Looking among crystals of space group Pm for one with the wanted effective hole mass

The task is to pick out, from 15 crystals of space group Pm, a crystal whose effective hole mass is 0.16 mₑ within 0.04 mₑ. Each candidate is calculated in turn with r2SCAN+rVV10, using VASP 6.6.1.

Earlier calculations give the minimum direct gap for every candidate, as follows:

```
candidate     minimum direct gap (eV)
Mo4Te7Se                          0.9
Pb4TeSe2S                         0.6
Sn2SeS3                           1.5
Mo4Te4Se3S                        1.1
Ge8Te3Se4S                        0.8
GeSnSe2                           1.0
Ge4TeSe3                          1.0
Pb4Bi4Te5Se5                      0.9
Sn4Te2SeS                         0.5
Ge3PbS4                           1.5
Sn4TeSe3                          1.0
Mo4TeSe3S4                        1.3
GeSn3Se4                          1.2
Sn4TeSe2S                         0.9
Ge3SnTeSe3                        0.8
```

Earlier results for crystals of space group Pm show that those with a larger minimum direct gap mostly have a larger effective hole mass, so I used that to guide the choice.

The first candidate was Mo4Te7Se, with an effective hole mass of 1.59 mₑ. Too high, so the search moved to a smaller minimum direct gap. The next candidate, Pb4TeSe2S with 0.6 eV, gave 0.20 mₑ. That matches the target of 0.16 mₑ within the tolerance, so this is the crystal I was looking for. It took two runs to find it.